For AlGa3P4 (Pmm2), the strain along [001] under uniaxial stress is varied until the band gap is 1.51 eV within 0.02 eV. Each run is a PBE+D3(BJ) calculation in CP2K 2026.2. Possible settings: -3, -2, -1 and 0 % only.

The first run, at -2 %, gives 1.43 eV. The value is below the target. A single run says nothing about direction, so -3 % is tried as well and gives 1.31 eV. Drawing a straight line through the last two results puts the target near -1.3 %. Next run at -1 %, the nearest available, gives 1.55 eV. Search ends without a match. 1.51 eV lies between the results of the neighbours -2 % and -1 %, yet both miss the tolerance. -1 % comes closest at 1.55 eV, and linear interpolation puts the target near -1.3 %.

Full run list, in order:

```
strain (%)  band gap (eV)
-2                   1.43
-3                   1.31
-1                   1.55
```